A target volume per atom of 37.30 Å³ for BiCl3 (ReO3 type), within 0.20 Å³, is approached by varying the share of Bi replaced by Y, with each run computed using PBEsol in Quantum ESPRESSO. The search was confined to the discrete settings 0, 25, 50, 75 and 100 %.

The first run, at 0 %, gives 38.71 Å³. The value from the first run at an extreme setting was found to be too high, which left settings on one side only. 50 % was taken next and gave 37.23 Å³. The target of 37.30 Å³ is thus met within the tolerance, and no further runs were required.